# Si7SnC8 (P3m1): the biaxial strain in the (0001) plane at which a target band gap is reached

The question is at which biaxial strain in the (0001) plane the band gap of Si7SnC8 (P3m1) reaches 1.80 eV, within 0.02 eV. It is answered by HSEsol calculations in the unnamed code. The calculations were done on structures that had previously been relaxed with r2SCAN. No settings other than -2.4, -1.2, 0, +1.2 and +2.4 % are accessible for the runs.

The first run is made at 0 %, and 1.63 eV is obtained.

The value is too low. Since the direction is not yet known, -2.4 % is tried next, and 1.27 eV is obtained.

Linear estimation from the last two runs points to about +1.1 %, so +1.2 % is used as the nearest setting. This yields 1.76 eV.

The last step went the right way but not far enough, so +2.4 % is tried next. It gives 1.86 eV.

The search ends without a setting inside the tolerance. Of the two neighbouring settings +1.2 % and +2.4 %, whose results enclose the target of 1.80 eV, the closer one is +1.2 %, at 1.76 eV. Linear interpolation between them places 1.80 eV at about +1.7 %.